## Minimum direct gap across crystals that contain nitrogen: a targeted search

Aim: to find which of 10 crystals that contain nitrogen has a minimum direct gap of 1.246 eV, within 0.200 eV. The minimum direct gap is calculated with rev-vdW-DF2 in Quantum ESPRESSO, one candidate at a time.

Earlier calculations give the following values of volume per atom for the candidates.

```
candidate  structure  volume per atom (Å³)
AlBAsN          Amm2                 16.50
B6AsN5         P-62m                 10.34
B4PN3          P-6m2                 10.75
AuBiNF          P3m1                 18.62
BN               R3m                  8.87
YAlB2N4         P3m1                  9.40
GaB5P3N3       P-6m2                 13.29
AlN        NiAs type                  8.58
BN          wurtzite                  5.95
Tl2NCl        Pmn2_1                 24.14
```

Earlier work on crystals that contain nitrogen shows that a larger volume per atom is mostly found together with a smaller minimum direct gap, and this is used to direct the search.

1. First to be calculated is BN (R3m), with 4.711 eV.
2. This is too high, so a crystal with a larger volume per atom is taken next: AlBAsN, with 16.50 Å³. It gives 2.200 eV.
3. Joining the two latest results by a straight line places the target near a volume per atom of 19.40 Å³. AuBiNF, with 18.62 Å³, is the nearest remaining candidate and yields 0.828 eV.

No crystal was found to meet the target of 1.246 eV. According to the rule governing the search and the values obtained so far, the required volume per atom lies between 16.50 Å³ and 18.62 Å³, and none of the untried candidates lies within that span. Closest recorded value: 0.828 eV, for AuBiNF.